The search described below seeks the share of S replaced by Se at which MoTeS (single layer) has a band gap of 1.167 eV, within 0.010 eV, with every run done with PBEsol in GPAW 26.7.0. Runs are available at 0, 25, 50, 75 and 100 % and at no other settings, which means the setting in question can only be one of these.

The initial run is made at 100 % and gives 1.396 eV.

The first run sat at one end of the available settings, and its value came out too high. That left settings on one side only, so the search moved to 75 %, which gave 1.376 eV.

The result moved toward the target without reaching it, so the search goes on to 50 %, where the value is 1.282 eV.

Drawing a straight line through the two most recent points puts the target at roughly 19 %, and the run at 25 %, the nearest available setting, yields 1.242 eV.

Since the step was in the right direction yet too small, the next setting, 0 %, lies further on. It gives 1.170 eV.

That is close enough to 1.167 eV to fall within the tolerance, and no further runs were needed.